The aim is to find, among 9 crystals that contain magnesium, one with a minimum direct gap of 4.638 eV, within 0.200 eV. Candidates are calculated one after the other with HISS+SOC in the unnamed code.

Each candidate has a mean nearest-neighbour distance from earlier calculations. These are listed below.

| candidate | mean nearest-neighbour distance (Å) |
|---|---|
| MgAs2O6 (C2/m) | 1.6977 |
| Mg5ZnTe6 (P-31m) | 2.9337 |
| MgTa2O6 (C2/m) | 1.8718 |
| MgNb2O6 (C2/m) | 1.8568 |
| MgP2O6 (C2/m) | 1.5657 |
| MgGeP2 (I-42d) | 2.3702 |
| MgBi2O6 (C2/m) | 1.9951 |
| MgSb2O6 (C2/m) | 1.9130 |
| MgV2O6 (C2/m) | 1.7124 |

The choice of the next candidate follows a trend from earlier results for crystals that contain magnesium: where the mean nearest-neighbour distance is larger, the minimum direct gap is mostly smaller.

First, MgBi2O6 is calculated. Result: 2.676 eV.

Below target, so the next candidate is MgAs2O6, with a smaller mean nearest-neighbour distance of 1.6977 Å. It gives 6.246 eV.

By a linear estimate, the target corresponds to a mean nearest-neighbour distance of about 1.8317 Å. Among the remaining crystals, MgNb2O6 at 1.8568 Å is closest. It gives 6.497 eV.

MgNb2O6 moved the value away from the target. The mean nearest-neighbour distance is therefore not the only factor, and the search continues. Since the value is above the target, the search moves to a larger mean nearest-neighbour distance. MgSb2O6, at 1.9130 Å, yields 4.616 eV.

The search ends with this crystal.